The aim is the biaxial strain in the (001) plane that brings the mean nearest-neighbour distance of Si4GeSn3 (Cmm2) to 2.4916 Å within 0.0020 Å. The calculations use r2SCAN in VASP. Calculations are available only at -0.8, 0, +0.8 and +1.6 %.

At 0 %, the first calculation yields 2.4884 Å. The value so far is too low. Since stretching a crystal usually moves its atoms apart, the next run used +0.8 %, which gave 2.4976 Å. The search ends unsuccessfully: 0 % and +0.8 % are neighbours whose results enclose 2.4916 Å, yet both miss the tolerance. Interpolating linearly gives about +0.28 %. Of the two, 0 % is closer, at 2.4884 Å.